Target: a band gap of 7.728 eV (tolerance 0.005 eV) for SiO2 (rutile), adjusted through the shear strain between [001] and [110]. Method: HSE06@PBE, GPAW 26.7.0. Structural relaxation was carried out beforehand with LDA. Calculations are available only at 0, +2.25, +4.5 and +6.75 %.

A first run was made at 0 %. It gives 7.738 eV. A value that is too high at the very end of the range leaves only the settings on one side to be tried, and the search accordingly moved to +4.5 %, where the result was 7.687 eV. The target lies between the results at 0 % and +4.5 %, so the next run was made at +2.25 %, which gives 7.726 eV. This is within the tolerance, and the search ends after three runs. An interpolation between the runs gives about +1.88 % as the setting for exactly 7.728 eV.